The question in this part is which of 15 films that contain germanium has an ionisation energy of 8.8 eV, within 0.2 eV, where the ionisation energy is calculated for one candidate at a time with HSE06@PBE in GPAW 26.7.0. Before these calculations, the structures of the crystals had been relaxed with a different method, PBE.

From earlier calculations, the band gap is available for every candidate, as shown in the following table.

| candidate | crystal structure | film | band gap (eV) |
|---|---|---|---|
| GeC(10-10) | wurtzite | 8.4 Å, H-capped | 3.6 |
| Ge2Sn2Te3Se(010) | Cm | 6.5 Å | 1.0 |
| Ge5Te4S(010) | Cm | 8.3 Å | 1.2 |
| CaGaGeH(11-20) | P3m1 | 8.3 Å | 1.1 |
| SiGe(001) | Pmma | 5.6 Å, H-capped | 2.6 |
| GeSnO4(001) | I4_1/a | 10.9 Å | 2.6 |
| Ge15P2N18(0001) | – | 8 Å, P at the surface | 2.1 |
| HfGeO4(001) | I4_1/a | 7.9 Å | 5.2 |
| MgGeO3(100) | C2/m | 11.6 Å | 3.4 |
| ZrGeO4(010) | Cmmm | 16.9 Å | 2.8 |
| Ga2SiGeO7(010) | Cm | 8.1 Å | 3.5 |
| Si2Ge(001) | C2/m | 4.5 Å, H-capped | 2.5 |
| Ge15Sb2N18(0001) | – | 8 Å, Sb at the surface | 1.4 |
| ZnGeP2(110) | I-42d | 3.9 Å | 2.0 |
| SiGe2(001) | Cmcm | 16.4 Å, H-capped | 0.8 |

For films that contain germanium, earlier results indicate that a larger band gap usually goes together with a higher ionisation energy. This helped in deciding which candidate to try.

1. I started with ZrGeO4(010), and its ionisation energy comes out as 8.5 eV.
2. The result is too low, which points to a larger band gap. The next candidate is therefore MgGeO3(100), with a band gap of 3.4 eV, and it gives 8.2 eV.
3. Contrary to the rule of thumb, the result for MgGeO3(100) went away from the target, showing that the band gap is not all that counts, and so the search carries on. Since the result is too low, I chose a crystal with a larger band gap next, namely GeC(10-10) (3.6 eV), and it gives 5.0 eV.
4. The value for GeC(10-10) moved away from the target instead of toward it, so the band gap is not the whole story, and further candidates were tried. Because the last result is too low, HfGeO4(001) was taken next, as its band gap of 5.2 eV is larger, and the calculation gives 8.9 eV.

This value is sufficiently close to the target, so this crystal is the one the search was aiming for.